**Finding the thickness of a film with (010) faces that gives KYC4 (C2/m) a target mean nearest-neighbour distance**

This section determines the thickness of a film with (010) faces for which KYC4 (C2/m) attains a mean nearest-neighbour distance of 1.7447 Å, to within 0.0005 Å, using PBE calculations in GPAW. It should be kept in mind that the runs are restricted to the settings 3.9, 5.8, 7.7 and 9.7 Å.

The first calculation, at 9.7 Å, gives 1.7490 Å.

The search began at one of the two extreme settings, and the value obtained there was too high. This leaves only the settings on a single side as options, and 5.8 Å was run next. It gave 1.7435 Å.

Since the results at 5.8 Å and 9.7 Å bracket the target, a setting between them, 7.7 Å, is tried next and gives 1.7449 Å.

This is within the tolerance, and the search ends here after three runs.

The following table gathers the runs described above and gives them in the order in which they were done.

\begin{tabular}{lr}
\hline
thickness (Å) & mean nearest-neighbour distance (Å) \\
\hline
9.7 & 1.7490 \\
5.8 & 1.7435 \\
7.7 & 1.7449 \\
\hline
\end{tabular}